Finding the share of B replaced by Al that gives BN (single layer) a chosen maximum zone-centre vibration frequency

For BN (single layer), we search for the share of B replaced by Al that brings the maximum zone-centre vibration frequency to 1264 cm⁻¹, allowing a deviation of 2 cm⁻¹. All runs use PET-OMat-S in UPET. Only the following settings are available for runs: 0, 25, 50, 75 and 100 %.

The run at 75 % comes first and gives 1026 cm⁻¹.

We are below the target and do not yet know in which direction the value rises, so a second run is made at 50 %. It yields 1258 cm⁻¹.

Not far enough yet. The next setting along the same direction is 25 %, and it gives 1263 cm⁻¹.

The value falls within the tolerance, so no further runs are needed. In all, the search took three runs.